Finding the thickness of a film with (110) faces that gives WSi2 (I4/mmm) a chosen density of states near the Fermi level

For WSi2 (I4/mmm), we look for the thickness of a film with (110) faces that gives a density of states near the Fermi level of 0.69 states/eV per atom within 0.01 states/eV per atom. The density of states near the Fermi level is calculated with PBEsol, using SIESTA 5.4.2. The structures used here are not relaxed with the same method. They were relaxed earlier with PBE. Only the following settings can be used in a run: 4.6, 6.9, 9.1 and 11.4 Å.

At 11.4 Å, the first run gives 0.48 states/eV per atom. The result of the first run, made at the edge of the range of settings, was below the target. This leaves settings on one side only. Of these, 6.9 Å is run next, with the result 0.69 states/eV per atom. No further runs are needed, because this value is within the tolerance. In total, the search took two runs.